**Tuning of the minimum direct gap of ZrPI (single layer) by biaxial strain in its plane**

Sought is the biaxial strain in its plane at which ZrPI (single layer) has a minimum direct gap of 1.839 eV, within 0.006 eV. Calculations with PBEsol in VASP are used. Calculations can be carried out only at 0, +1, +2 and +3 %.

The first run, at 0 %, gives 1.827 eV. A result below the target was obtained at the very first setting, which lay at one end of the range. Only one direction was therefore left open, and +2 % was run next, giving 1.889 eV.

Since the target falls between the values at 0 % and +2 %, a run at +1 % follows, yielding 1.859 eV. The search ends without a match. The results for 0 % and +1 %, which are adjacent settings, bracket 1.839 eV, yet both fall outside the tolerance. 0 % comes closest, at 1.827 eV. Linear interpolation places the target at roughly +0.4 %.